## Search over biaxial strain in the (001) plane for a target volume per atom of Co2Ni3Si10 (Immm)

At which biaxial strain in the (001) plane does the volume per atom of Co2Ni3Si10 (Immm) reach 12.52 Å³, within 0.03 Å³? This is determined by calculations with PBEsol in VASP. Calculations can be carried out at -1.2, 0, +1.2 and +2.4 % and at no other settings.

Run 1, at 0 %: 12.69 Å³. Result so far: too high. It is known that stretching a crystal usually gives it more volume. Accordingly, −1.2 % was run next and gave 12.50 Å³. This meets the target of 12.52 Å³ within the tolerance. No further runs were made.